## Finding the pressure at which Cd2AsCl (R-3m) reaches a target lattice parameter c

To find the pressure that gives Cd2AsCl (R-3m) a lattice parameter c of 18.62 Å (within 0.06 Å), I ran a series of PET-OMat-S calculations in UPET 0.3.1. The set of settings is fixed at 0, 2, 4 and 6 GPa, and runs outside that set are not possible.

A first run at 0 GPa comes out at 19.46 Å. Here it helps to recall that pressure usually shortens the lattice parameters. The value is currently too high, so the next run uses 4 GPa and gives 18.63 Å. That falls within the tolerance around the target, which ends the search.